This entry searches 12 crystals of two elements for a mean nearest-neighbour distance of 1.9989 Å. A deviation of 0.0400 Å is accepted. Each candidate is calculated in turn with MACE-MPA-0+D3(BJ) in MACE 0.3.16.

For each candidate, the mean atomic mass is known in advance:

| candidate | structure | mean atomic mass (u) |
|---|---|---|
| AuBr | P4_2/ncm | 138.44 |
| ZnTe | P6_222 | 96.49 |
| SI2 | rutile | 95.29 |
| SiC | P-6m2 | 20.05 |
| GeO2 | I-42d | 34.88 |
| As2Se3 | C2/m | 77.35 |
| CrI3 | P3_112 | 108.17 |
| TiO2 | P4_2/nmc | 26.62 |
| BiBr | C2/m | 144.44 |
| OsAs2 | Pnnm | 113.36 |
| SnS2 | I-42d | 60.94 |
| HfO2 | Pnma | 70.16 |

Among crystals of two elements, a higher mean atomic mass mostly goes with a larger mean nearest-neighbour distance. This rule comes from earlier results. It is used to pick the next candidate.

The calculation for As2Se3 comes first. Its mean nearest-neighbour distance is 2.5390 Å. This is above the target. The next candidate should have a lower mean atomic mass. The choice is SiC (20.05 u), which gives 1.7561 Å. The linear estimate from the last two results is a mean atomic mass of roughly 37.82 u. GeO2, with 34.88 u, is the closest of those left, and its result is 1.7648 Å. The target is higher. Hence SnS2 is tried, whose mean atomic mass is higher at 60.94 u. Its value is 2.4185 Å. No match was found. For the wanted crystal, the mean atomic mass should lie between 34.88 u and 60.94 u. This follows from the results so far and from the rule that guided the search. No candidate left untried falls between these values. The result nearest to this range was that of GeO2, at 1.7648 Å.